Searching crystals that contain fluorine for a chosen maximum zone-centre phonon frequency without LO shift

Using SevenNet-0 in SevenNet, we calculate the maximum zone-centre phonon frequency without LO shift of 10 crystals that contain fluorine one at a time until one reaches 674 cm⁻¹, within 40 cm⁻¹. The table lists the bulk modulus of every candidate, taken from earlier calculations.

| candidate | bulk modulus (GPa) |
|---|---|
| NdCN2F (Cmcm) | 80.30 |
| Sr2TiN2F2 (I4/mmm) | 86.86 |
| CsTlF3 (cubic perovskite) | 38.67 |
| Ba3Mg2CdB3O9F3 (R3) | 75.10 |
| Pb2SbF (P4/mmm) | 46.22 |
| SrPbF4 (R-3m) | 61.67 |
| Pb2ClF3 (R3m) | 35.37 |
| Na2YTe2F (Cmmm) | 30.49 |
| Ga4P3F3 (Cm) | 46.70 |
| LuAgF4 (R-3m) | 70.51 |

Earlier results for crystals that contain fluorine show that those with a higher bulk modulus mostly have a higher maximum zone-centre phonon frequency without LO shift. We use this to guide the choice. The first candidate is SrPbF4. It gives 288 cm⁻¹. The result falls short, so we pick NdCN2F, whose bulk modulus is higher at 80.30 GPa. We obtain 2043 cm⁻¹. A straight line through the last two results puts the target at a bulk modulus of about 65.77 GPa. Of the candidates left, LuAgF4 comes nearest (70.51 GPa), and it gives 436 cm⁻¹. The last two results, on a straight line, place the target at a bulk modulus near 71.96 GPa. Ba3Mg2CdB3O9F3 lies closest with 75.10 GPa and gives 1241 cm⁻¹. After four runs, we stop the search. The rule and the results point to a bulk modulus between 70.51 GPa and 75.10 GPa, and no candidate we have not yet tried lies in that window. LuAgF4 comes closest, with 436 cm⁻¹.